The density of TiRe2Mo (Heusler) versus the biaxial strain in the (110) plane, and where it meets the target

Using PBEsol in VASP 6.6.1, I searched for the biaxial strain in the (110) plane at which TiRe2Mo (Heusler) has a density of 14.98 g/cm³, within 0.03 g/cm³. Keep in mind that calculations could only be done for -3, -2, -1 and 0 %.

A first run at 0 % yields 14.47 g/cm³. Here the physics helps: stretching a crystal usually lowers its density. With the current value too low, the search moves to -2 %, giving 14.82 g/cm³.

A straight line through the last two runs reaches the target at about -2.9 %. The nearest available setting is -3 %, which gives 15.00 g/cm³. Close enough: the result is within tolerance, and three runs were needed in total.